## Searching among films with (110) faces for a target ionisation energy

Which of these 14 films with (110) faces has an ionisation energy of 6.759 eV, within 0.100 eV? We calculate the ionisation energy with HSE06@PBE in GPAW, one candidate at a time. Before these calculations, the structures had been relaxed with LDA, which is not the method used for the values here.

From earlier calculations we already know the band gap of every candidate. These values are collected in the following table.

\begin{tabular}{lrrr}
\hline
candidate & crystal structure & film & band gap (eV) \\
\hline
ZrSnS4(110) & Imma & 10.2 Å & 2.038 \\
Ga2SbAs(110) & – & 9 Å, As at the surface & 1.134 \\
PbSe(110) & rock salt & 8.7 Å & 1.502 \\
MgCd3O4(110) & – & 14 Å, Mg at the surface & 1.478 \\
GaSb(110) & zinc blende & 4.3 Å & 1.457 \\
Si2N2O(110) & – & 14 Å, N at the surface & 5.284 \\
K2Se3(110) & Cmc2\_1 & 12.0 Å & 1.730 \\
CsCl(110) & CsCl type & 14.0 Å & 5.734 \\
BP(110) & – & 8 Å, P at the surface & 1.290 \\
CsKO(110) & half-Heusler & 9.3 Å & 2.323 \\
ZnSnP2(110) & I-42d & 7.9 Å & 1.285 \\
CdF2(110) & fluorite & 11.2 Å & 5.171 \\
AlN(110) & zinc blende & 13.8 Å & 4.073 \\
ZrO2(110) & I4\_1/amd & 5.6 Å & 5.855 \\
\hline
\end{tabular}

Earlier results for films with (110) faces suggest a trend: a larger band gap usually comes with a higher ionisation energy. The choice of candidates follows this trend.

1. We begin with CdF2(110), which gives 8.976 eV.
2. Too high. We therefore choose ZrSnS4(110), with a smaller band gap of 2.038 eV, and obtain 6.756 eV.

This crystal is the one we were looking for, since its result lies within the tolerance of the target.